Calculations with GPAW 26.7.0 at the GLLB-SC level were carried out candidate by candidate to find which of 12 crystals of space group I-42d has a band gap of 2.6 eV within 0.1 eV. Structural relaxation preceded these calculations and was done with PBE. The table below gives the known mean atomic mass for all candidates.

```
candidate,mean atomic mass (u)
GeSe2,77
AlCuS2,39
Ge2SiN4,33
HfSe2,112
SiSe2,62
Zn2SiO4,32
SiGe2Sn,73
LiGaTe2,83
LiCuH2,18
Si2PbN4,46
SiO2,20
SiS2,31
```

Among crystals of space group I-42d, a higher mean atomic mass has mostly gone with a smaller band gap in earlier results, and the choice of candidates is guided by this.

A first calculation for GeSe2 gives 2.8 eV. As the result is too high, LiGaTe2 was taken next because of its higher mean atomic mass, 83 u, and it gives 2.7 eV. With this result, the search has found the crystal it was looking for, after two runs.